The question here is at which pressure the minimum direct gap of MgZn2O3 (R3) reaches 3.43 eV, within 0.02 eV. I answered it with HSE06@PBE calculations in GPAW. Before these calculations, the structures had been relaxed with PBEsol. Keep in mind that we can run it at 0, 5, 10 and 15 GPa, and at no other setting.

At 0 GPa, the first calculation gave 3.31 eV. The first run was at one end of the available settings, and its result came out too low. That leaves only the settings on one side, so the next run used 10 GPa, which gives 3.53 eV. A straight line through the last two runs reaches the target at about 5.5 GPa. The nearest setting available is 5 GPa, which gave 3.43 eV. This result is close enough to 3.43 eV, so no further runs are needed. The search took three runs in total.